The 16 crystals that contain selenium considered here are calculated one at a time with rev-vdW-DF2 in VASP, until one gives an effective electron mass of 0.41 mₑ within 0.02 mₑ. The table below lists the minimum direct gap for each candidate, taken from earlier calculations.

```
candidate,minimum direct gap (eV)
Ge7SnTe3Se5 (Pm),0.60
PtSnP2Se6 (C2),0.74
SeI2 (rutile),0.86
Mo2TeSe2S (P3m1),0.75
PdPtSe3S (P2_1),0.67
Bi2TeSe2 (R-3m),0.52
Ga2SeS (Cm),1.50
W3MoSe8 (P-6m2),1.24
As2Se3 (Pnma),0.57
MnPSe3 (R-3),0.90
Ge5Sn3TeSe7 (Pm),0.57
In3Se2S (Cm),0.34
WMoTe3Se (Pm),0.86
MoTeSe (P-3m1),1.23
NbReW2Se8 (Pmm2),0.98
Ge2SbSe2I3 (Cmcm),0.90
```

Among crystals that contain selenium, a larger minimum direct gap has mostly gone with a larger effective electron mass in earlier results, and the choice is guided by this. Starting with In3Se2S, one obtains 0.08 mₑ. The result falls short of the target. The next candidate is therefore Ge5Sn3TeSe7, whose minimum direct gap is larger at 0.57 eV, and it yields 0.23 mₑ. The value lies below the target, so PdPtSe3S, whose minimum direct gap of 0.67 eV is larger, is calculated next, giving 0.42 mₑ. This crystal meets the target within the tolerance and is the one sought, found after three runs.